The search covers 12 cadmium vacancies in crystals that contain sulfur, with a defect formation energy of 1.995 eV, within 0.050 eV, as the aim. One candidate at a time is calculated with PBEsol in VASP.

For each candidate the outward shift of the neighbours is known from earlier calculations and appears in the following table.

| candidate | crystal structure | defect | mean outward shift of neighbours (Å) |
|---|---|---|---|
| Zn2Cd4Se3S3 | P3m1 | Cd vacancy (site 3 of 4), cell of 35 atoms | -0.3 |
| ZnCd6S7 | Cm | Cd vacancy (site 4 of 6), cell of 27 atoms | -0.1 |
| MgCdS2 | P3m1 | Cd vacancy, cell of 35 atoms | -0.1 |
| Cd3SeS2 | P3m1 | Cd vacancy (next to 3 S and 1 Se), cell of 23 atoms | -0.1 |
| Al2CdS4 | I-4 | Cd vacancy, cell of 34 atoms | -0.2 |
| Zn3Cd3SeS5 | P3m1 | Cd vacancy (site 1 of 3), cell of 35 atoms | -0.2 |
| Cd2TeS | R3m | Cd vacancy (next to 1 S and 3 Te), cell of 27 atoms | -0.4 |
| Cd4TeSeS2 | R3m | Cd vacancy (next to 1 S and 3 Se), cell of 31 atoms | -0.2 |
| Cd4Se3S | P3m1 | Cd vacancy (site 3 of 4), cell of 31 atoms | -0.2 |
| Cd2HgS3 | P3m1 | Cd vacancy (site 2 of 2), cell of 23 atoms | -0.1 |
| Cd2SeS | P3m1 | Cd vacancy (next to 1 S and 3 Se), cell of 35 atoms | -0.2 |
| Cd3TeSeS | P3m1 | Cd vacancy (next to 3 S and 1 Se), cell of 23 atoms | -0.1 |

The choice is guided by earlier results for cadmium vacancies in crystals that contain sulfur, in which the defect formation energy is mostly higher where the outward shift of the neighbours is larger.

First, the Cd vacancy in Zn2Cd4Se3S3 is calculated, giving 2.956 eV. Since the result lies above the target, the next candidate should have a smaller outward shift of the neighbours. The choice is the Cd vacancy in Cd2TeS (-0.4 Å), giving 1.967 eV. With this value inside the tolerance, the search is complete after two runs.